The question is at which biaxial strain in the (001) plane the minimum direct gap of Na4Br3Cl (Pm-3m) reaches 5.145 eV, within 0.010 eV. I answered it with SCAN calculations in VASP. For this one, runs can be done at -1, 0, +1 and +2 % and nowhere in between.

A first calculation at 0 % comes out at 5.244 eV. Too high, but a single run doesn't show the trend. A second run at −1 % gives 5.324 eV. A linear estimate from the last two runs says about +1.2 %. So the next run is at +1 %, the nearest available, giving 5.175 eV. Moving on in the same direction, to +2 %, gives 5.120 eV. This is a case where the available settings are simply too coarse. The results for the neighbours +1 % and +2 % bracket 5.145 eV, but neither is within tolerance. The nearest is +2 %, at 5.120 eV. A straight-line interpolation between the two suggests about +1.5 %.